Finding the share of P replaced by N that gives GaP (zinc blende) the required Debye temperature

The question is at which share of P replaced by N the Debye temperature of GaP (zinc blende) reaches 526 K, within 10 K. We answer it with PET-OMAD-S calculations in UPET 0.3.1. Only the settings 0, 25, 50, 75 and 100 % can be used here, so any value in between has to be judged from these runs.

A first calculation at 25 % returns 445 K.

That is too low, and a single run does not tell us which way to move. A second run at 75 % gives 528 K.

That result is close enough to the target, and the search ends.